**Finding the share of Cd replaced by Be that gives CdTe (zinc blende) a chosen entropy at 298 K**

Our question: at what share of Cd replaced by Be does the entropy at 298 K of CdTe (zinc blende) reach 42 J/(K·mol of atoms), within 1 J/(K·mol of atoms)? We answer it with PBEsol calculations in VASP 6.6.1. The answer must come from the settings we can actually run. Those are 0, 25, 75 and 100 %, and only those.

Our starting point is 75 %. There the value is 32 J/(K·mol of atoms).

The value is below the target. With a single point we cannot yet see the direction. We try 25 %. The result is 42 J/(K·mol of atoms).

The result lies within the tolerance. The search is over after two runs.